### Selecting from crystals that contain potassium by minimum direct gap

The target is a minimum direct gap of 2.61 eV, within 0.10 eV. The candidates are 12 crystals that contain potassium. Each run uses PBE in the unnamed plane-wave code on one candidate. Previous calculations provide the formation energy of all candidates. The table below lists them.

<table>
<tr><th>candidate</th><th>structure</th><th>formation energy (eV/atom)</th></tr>
<tr><td>KLaZrTiO6</td><td>P2/m</td><td>-3.0683</td></tr>
<tr><td>KTaBi2O6</td><td>P4mm</td><td>-1.7805</td></tr>
<tr><td>K4TaSbO6</td><td>P3</td><td>-1.8516</td></tr>
<tr><td>K6BiAs</td><td>P4/mmm</td><td>-0.3120</td></tr>
<tr><td>K4ZnSbAs</td><td>R3m</td><td>-0.4501</td></tr>
<tr><td>KLiNbSbO6</td><td>R3</td><td>-1.9850</td></tr>
<tr><td>KLaHf2O6</td><td>C2/m</td><td>-3.1215</td></tr>
<tr><td>KTaO3</td><td>cubic perovskite</td><td>-2.6561</td></tr>
<tr><td>KHf2BiO6</td><td>C2/m</td><td>-2.5177</td></tr>
<tr><td>KLaSn2O6</td><td>Fm-3m</td><td>-1.9853</td></tr>
<tr><td>K2In2IBr2Cl</td><td>P4mm</td><td>-1.2009</td></tr>
<tr><td>KYHf2O6</td><td>Fm-3m</td><td>-2.9767</td></tr>
</table>

Within crystals that contain potassium, the minimum direct gap is mostly smaller where the formation energy is higher. This rule from earlier results directs the search.

The first candidate is KHf2BiO6. Its minimum direct gap comes out as 3.26 eV.

The result is too high. So the search turns to a higher formation energy. The choice is KLiNbSbO6, at -1.9850 eV/atom. Its result is 2.56 eV.

This value is close enough to the target. No further crystal is checked.